Of 12 crystals that contain iodine, one is sought whose band gap is 4.54 eV, within 0.10 eV. Runs use MS2 in GPAW, one candidate after another. The mean nearest-neighbour distance of every candidate is already known from earlier calculations. The values are these.

```
candidate	structure	mean nearest-neighbour distance (Å)
Cs4IBr3	Im-3m	3.8235
CuI	wurtzite	2.5881
RbI	rock salt	3.7104
Cs2IBr	P4/mmm	3.8902
Na3LiI4	P-43m	2.8925
Na4HI3	Pm-3m	3.1340
CuI	zinc blende	2.5929
CuAgI2	P-4m2	2.6592
Na2HI	P4/mmm	2.9860
TlI	CsCl type	3.6244
Cu3AgI4	P-43m	2.6313
Na4H3I	Pm-3m	2.8149
```

Earlier results for crystals that contain iodine show that those with a larger mean nearest-neighbour distance mostly have a larger band gap. This guides the choice here, though the rule is drawn from crystals that contain iodine only.

The first candidate is CuI (wurtzite), with a band gap of 1.47 eV.

Since the value is too low, TlI is chosen for its larger mean nearest-neighbour distance of 3.6244 Å. Its result is 1.65 eV.

Too low. The next candidate should have a larger mean nearest-neighbour distance, so Cs2IBr (3.8902 Å) is tried. It gives 4.66 eV.

A straight line through the two latest results meets the target at a mean nearest-neighbour distance of about 3.8796 Å. Cs4IBr3 (3.8235 Å) is the nearest still untried, and it gives 4.90 eV.

This breaks the rule of thumb, as Cs4IBr3 lies further from the target. Mean nearest-neighbour distance is not everything, so the search carries on. Since the value is too high, RbI is chosen for its smaller mean nearest-neighbour distance of 3.7104 Å. Its result is 4.53 eV.

This is the crystal that was looked for, so the search ends here.